We search 10 films with (110) faces for a minimum direct gap of 2.10 eV within 0.20 eV, calculating each candidate separately with r2SCAN in the unnamed plane-wave code.

The table below shows the mean nearest-neighbour distance of each candidate, as found in earlier calculations.

| candidate | crystal structure | film | mean nearest-neighbour distance (Å) |
|---|---|---|---|
| TlPbI3(110) | Cmcm | 4.4 Å | 3.170 |
| AlAgSe2(110) | I-42d | 10.7 Å | 2.420 |
| LaNbO4(110) | C2/c | 14.6 Å | 1.960 |
| BaSrBiCl(110) | P4/mmm | 9.9 Å | 3.279 |
| K2NaAlF6(110) | Fm-3m | 8.6 Å | 2.019 |
| InAs(110) | zinc blende | 6.6 Å | 2.633 |
| ZnCN2(110) | I-42d | 9.3 Å | 1.394 |
| Ca2Ge3O8(110) | C2/m | 5.1 Å | 1.839 |
| Ti3Pb2O8(110) | C2/m | 16.0 Å | 1.958 |
| SrGeF6(110) | Fm-3m | 8.9 Å | 1.868 |

Among films with (110) faces, a larger mean nearest-neighbour distance mostly goes with a smaller minimum direct gap, according to earlier results. The search uses this to pick candidates.

1. The first candidate is K2NaAlF6(110), with a minimum direct gap of 6.32 eV.
2. Too high, so we choose BaSrBiCl(110), whose mean nearest-neighbour distance is larger at 3.279 Å. Its result is 0.75 eV.
3. A straight line through the last two results puts the target at a mean nearest-neighbour distance of about 2.974 Å. Among the remaining candidates, TlPbI3(110) comes nearest (3.170 Å), and it gives 1.91 eV.

The result falls within the tolerance of the target, so this crystal is the one sought, found after three runs.